### A target volume per atom among crystals that contain indium

The target is a volume per atom of 14.797 Å³, with a tolerance of 0.700 Å³. There are 16 crystals that contain indium to choose from. Each volume per atom comes from a MACE-MPA-0 calculation in MACE. Each candidate has a known mean atomic mass. These values are listed here.

| candidate | structure | mean atomic mass (u) |
|---|---|---|
| GaInSbAs | P3m1 | 95 |
| In2AsP | P3m1 | 84 |
| InCu | R-3m | 89 |
| Al8In2Sb5P5 | Cm | 60 |
| Ca3In2As4 | Pnnm | 72 |
| YSc3In2P6 | C2/m | 53 |
| Al2Ga3InSb4As2 | C2 | 85 |
| Y2GaInO6 | P-3m1 | 46 |
| Al3In2As4P | Imm2 | 64 |
| Sc2InN3 | Amm2 | 41 |
| InCuAg2 | Pmm2 | 99 |
| Sc2AlIn2N5 | C2/m | 42 |
| GaInSbAs | P222_1 | 95 |
| Na12In2CuAgO8 | Amm2 | 34 |
| GaInO3 | R3c | 47 |
| Sc2Al3InN6 | P1 | 31 |

Candidates are chosen with one trend in mind. In earlier results for crystals that contain indium, those with a higher mean atomic mass mostly show a larger volume per atom.

1. First, Sc2AlIn2N5 is calculated. It gives 11.550 Å³.
2. The value is too low. The next crystal, YSc3In2P6, has a higher mean atomic mass of 53 u. The result is 20.544 Å³.
3. A linear estimate from the last two results points to a mean atomic mass near 46 u. The closest remaining candidate is Y2GaInO6 (46 u). Its result is 14.506 Å³.

This crystal meets the target. No further candidates were checked.